The aim is to find the strain along [11-20] under uniaxial stress at which the mean nearest-neighbour distance of Co2NiRuSi4 (R-3m) reaches 2.413 Å, within 0.002 Å. Calculations with PBE in VASP 6.6.1 answer this. Only the settings -3.6, -2.4, -1.2 and 0 % are accessible in the calculations.

The first run, at 0 %, gives 2.420 Å. The value obtained so far was too high. It is known that stretching a crystal usually moves its atoms apart. The next run therefore used −1.2 %, on the side this points to. It gave 2.413 Å. This result lies within the tolerance, so the search ends here.